The aim was to find the biaxial strain in the (11-20) plane for which the mean nearest-neighbour distance of NbN (NiAs type) equals 2.2012 Å to within 0.0009 Å. To this end, r2SCAN calculations were run with the unnamed code. Only the settings -0.5, 0, +0.5 and +1 % can be used for the runs.

The starting point was 0 %, for which 2.2104 Å was found.

A value that is too high has been obtained up to this point. Since stretching a crystal usually moves its atoms apart, the setting -0.5 % is selected next, and the result is 2.2010 Å. The tolerance is met, and the search is concluded with two runs in total.